**Locating the strain along [001] under uniaxial stress at which ZrHfO4 (I4_1/a) attains a given density**

We sought the strain along [001] under uniaxial stress at which the density of ZrHfO4 (I4_1/a) reaches 7.980 g/cm³ to within 0.005 g/cm³, using PBE calculations in Quantum ESPRESSO 7.5. Runs are available at 0, +0.5, +1 and +1.5 % and at no other settings.

At 0 %, the initial run gave a value of 8.074 g/cm³. The next setting, +0.5 %, was selected on physical grounds: the value so far was too high, and stretching a crystal usually lowers its density. This run gave 8.042 g/cm³. A linear estimate based on the last two runs places the target near +1.47 %. We therefore calculated at +1.5 %, the closest available setting, and obtained 7.978 g/cm³. With this value inside the tolerance, the search was concluded.

All of the runs discussed so far are collected in the following table, in the sequence in which they were performed.

| strain (%) | density (g/cm³) |
|---|---|
| 0 | 8.074 |
| 0.5 | 8.042 |
| 1.5 | 7.978 |